The question is which of 15 crystals that contain phosphorus has a Young's modulus of 86.29 GPa, within 6.00 GPa. It is answered by calculating the Young's modulus of the candidates one by one, with MACE-MPA-0 in MACE 0.3.16.

Before the search is started, the known values of mean nearest-neighbour distance for the candidates are listed, taken from earlier calculations.

| candidate | mean nearest-neighbour distance (Å) |
|---|---|
| Ga3AsP2 (I-4m2) | 2.407 |
| FeMoBiP (P3m1) | 2.464 |
| LaB5P (P4mm) | 1.879 |
| NbP4 (P4/mmm) | 2.283 |
| In3As2P (C222) | 2.623 |
| LaCuPO (R-3m) | 2.367 |
| Zn4AsPH2O10 (P1) | 1.573 |
| B2AsPO8 (I-4) | 1.502 |
| Nb2AsPO10 (P-4m2) | 1.670 |
| SrLiIn3P4 (P-43m) | 2.586 |
| Ga3InSbP3 (R3m) | 2.471 |
| GaP (zinc blende) | 2.385 |
| Zn3Sb2P4 (P-43m) | 2.581 |
| NaSrIn3P4 (P-43m) | 2.666 |
| LiZnP2HO7 (P-1) | 1.533 |

From earlier results it is known that, for crystals that contain phosphorus, the Young's modulus is mostly lower when the mean nearest-neighbour distance is larger. This rule, which is limited to crystals that contain phosphorus, is followed here. A value of 117.62 GPa is obtained for Nb2AsPO10, the first candidate. The value is too high. The next candidate is therefore LaB5P, whose mean nearest-neighbour distance of 1.879 Å is larger, and 181.27 GPa is found for it. The rule of thumb does not hold for LaB5P: its result has moved away from the target. Other factors besides mean nearest-neighbour distance must play a part, and the search is continued. A larger mean nearest-neighbour distance should bring the value down, so NaSrIn3P4 is chosen, with 2.666 Å. Its result is 29.06 GPa. If a straight line is drawn through the last two results, the target is expected at a mean nearest-neighbour distance of about 2.370 Å. The closest candidate left is LaCuPO (2.367 Å), for which 124.79 GPa is obtained. The next candidate is chosen with a straight line through the last two results, which meets the target at a mean nearest-neighbour distance of about 2.487 Å. This is closest to Ga3InSbP3 (2.471 Å), which gives 85.50 GPa. With this crystal the target is reached, so no further candidates need to be calculated.